### A search through films with (10-10) faces for a specific surface energy

The question is which of 10 films with (10-10) faces has a surface energy of 2.3 J/m², within 0.1 J/m². The surface energy is calculated with PBE in VASP, one candidate at a time.

Previous calculations have already provided the mean nearest-neighbour distance of all candidates, as shown here:

| candidate | crystal structure | film | mean nearest-neighbour distance (Å) |
|---|---|---|---|
| ZnGeN2(10-10) | R-3m | 5.2 Å | 1.93 |
| InSb(10-10) | wurtzite | 16.2 Å | 2.85 |
| Al6As5P(10-10) | P31m | 18.1 Å | 2.43 |
| HgTe(10-10) | P3_221 | 10.9 Å | 2.75 |
| ZnCo(10-10) | NiAs type | 4.5 Å | 2.41 |
| PtSb2(10-10) | P-3m1 | 6.9 Å | 2.64 |
| YSc2N3(10-10) | P-3m1 | 5.7 Å | 2.03 |
| Ti4Al2CN(10-10) | P-3m1 | 5.3 Å | 2.22 |
| InAs(10-10) | wurtzite | 15.1 Å | 2.65 |
| MgZrN2(10-10) | R-3m | 4.7 Å | 2.05 |

Earlier results for films with (10-10) faces show that those with a larger mean nearest-neighbour distance mostly have a lower surface energy. That is a useful guide when choosing the next candidate. Starting with InAs(10-10), the result is 0.4 J/m². That is too low, so the next candidate should have a smaller mean nearest-neighbour distance: YSc2N3(10-10), with 2.03 Å. It gives 2.8 J/m². Fitting a straight line to the last two results gives a mean nearest-neighbour distance of about 2.16 Å. The remaining candidate closest to that is Ti4Al2CN(10-10) (2.22 Å), and it comes out at 2.3 J/m². So this crystal is the one, found after three runs.